## Finding the share of Mg replaced by Zn that gives MgSiN2 (Pna2_1) a chosen lattice parameter a

Our question concerns MgSiN2 (Pna2_1): which share of Mg replaced by Zn yields a lattice parameter a of 5.2455 Å within 0.0020 Å? We proceed by running PBEsol calculations in the unnamed code. Since calculations could be done at 0, 25, 50, 75 and 100 % only, the question must be answered among these values.

We begin at 0 % and obtain 5.2761 Å.

Starting from the end of the range gave a value that was too high. That leaves settings on one side only. With 50 % the result is 5.2538 Å.

From a straight line through the two latest points, the target should lie at roughly 69 %. A run at 75 %, the nearest setting to this, yields 5.2456 Å.

That is close enough to 5.2455 Å, and the search stops after three runs.